Using PET-OMAD-S in UPET 0.3.1, I compute the longitudinal speed of sound of one candidate after another among 14 crystals that contain lead until one is at 6.6 km/s to within 0.1 km/s.

Listing the volume per atom of each candidate, taken from calculations done before:

| candidate | volume per atom (Å³) |
|---|---|
| Si4GeSnPbC5 (Cm) | 13.8 |
| SnPbSe2 (P4/mmm) | 27.4 |
| SnPb6Te6Se (R3m) | 32.4 |
| Si2Ge4SnPb (Cm) | 25.2 |
| InRuPb (Imma) | 22.0 |
| Pb2SeS (Fd-3m) | 27.1 |
| CdPb5S6 (C2/m) | 24.7 |
| CdPbSe2 (P4/mmm) | 25.5 |
| Mg4GePb (P4/mmm) | 23.9 |
| MgPb4TeSe4 (R3m) | 27.8 |
| HgPb2TeS2 (P3m1) | 30.1 |
| Cd2SnPbS4 (Cmmm) | 22.1 |
| WPbSe4 (I4_1/a) | 27.9 |
| Ge2SnPb2 (R3m) | 32.2 |

Among crystals that contain lead, a larger volume per atom has mostly gone with a lower longitudinal speed of sound in earlier results, so I let that guide the choice.

The first candidate is HgPb2TeS2, and its longitudinal speed of sound comes out as 2.1 km/s.

That falls short, so I went to a smaller volume per atom with Si4GeSnPbC5 (13.8 Å³): 6.6 km/s.

Good enough: this crystal meets the target, and it took two runs.